Goal: an effective electron mass of 0.48 mₑ, within 0.04 mₑ, among 10 crystals of space group P2_1/c that contain oxygen. Method PBE, program CP2K 2026.2, one crystal per run. Before the runs, all structures had been relaxed with PBEsol.

Minimum direct gap for each candidate, from earlier calculations:

| candidate | minimum direct gap (eV) |
|---|---|
| HgPtO2 | 0.94 |
| YScAl2O6 | 3.31 |
| CaSc2ZrO6 | 3.32 |
| La2YScO6 | 4.55 |
| PbS2O5 | 3.68 |
| BaSc2ZrO6 | 3.26 |
| SrSc2ZrO6 | 3.06 |
| YScGa2O6 | 2.33 |
| WO3 | 1.39 |
| TaNO | 2.21 |

For crystals of space group P2_1/c that contain oxygen, earlier results give a trend: where the minimum direct gap is larger, the effective electron mass is mostly larger. The choice of candidates follows this.

Run 1, TaNO: effective electron mass 0.81 mₑ. Above target. The next candidate, WO3, has a smaller minimum direct gap of 1.39 eV and returns 0.46 mₑ. Result for WO3: 0.46 mₑ. Within tolerance. Search ends.